Target: a degree of spin polarisation near the Fermi level of 101.3 %, within 3.0 %. Candidates: 8 crystals that contain nickel. Method: rSCAN in GPAW, one candidate per run.

The mean atomic mass is already known for every candidate:

```
candidate     structure  mean atomic mass (u)
NiO           CsCl type                  37.3
NiMoSi     half-Heusler                  60.9
NiReBi     half-Heusler                 151.3
VNiSi      half-Heusler                  45.9
NiO         zinc blende                  37.3
Co3Ni            I4/mmm                  58.9
NiReGe     half-Heusler                 105.8
NiRh2Sn         Heusler                  95.8
```

In earlier results for crystals that contain nickel, those with a higher mean atomic mass mostly have a lower degree of spin polarisation near the Fermi level. The choice of candidate follows this trend. The first run, on NiMoSi, yields 34.9 %. The value falls short of the target, which points to a lower mean atomic mass. NiO (CsCl type), with 37.3 u, gives 100.0 %. That matches the target of 101.3 %, so this is the crystal sought. The search ends after two runs.